## Searching crystals that contain gallium for a given band gap

Here is the search for a band gap of 1.04 eV, within 0.20 eV, among 12 crystals that contain gallium. Each candidate was calculated in turn with LDA in GPAW 26.7.0. The crystal structures were relaxed with r2SCAN before these calculations.

For guidance I had the mean atomic mass of all candidates already, as in this table.

```
candidate,structure,mean atomic mass (u)
Al2GaInSb4,P-42m,90.69
Sc3GaO6,R3,30.06
Al5GaN6,P31m,24.06
GaAlN2,Pmc2_1,31.18
AlGaInN3,P6_3mc,42.26
CaGaPt,Pnma,101.63
Al3GaIn2As3P3,Cm,58.17
GaIr,CsCl type,130.97
YScGaN3,Imm2,40.93
Al2Ga4SbAs3P2,Cm,61.78
GaPO4,I-4,27.45
Sc3Ga2InN6,C2,39.43
```

For crystals that contain gallium, previous results suggest that the mean atomic mass and the band gap mostly move in opposite directions. Candidates with a higher mean atomic mass should therefore have a smaller band gap, and I chose on that basis.

Sc3Ga2InN6 came first and gave 1.50 eV. That is too high, so the next candidate needed a higher mean atomic mass: AlGaInN3, with 42.26 u. It gave 0.97 eV. That puts it within the tolerance, so I stopped the search with this crystal.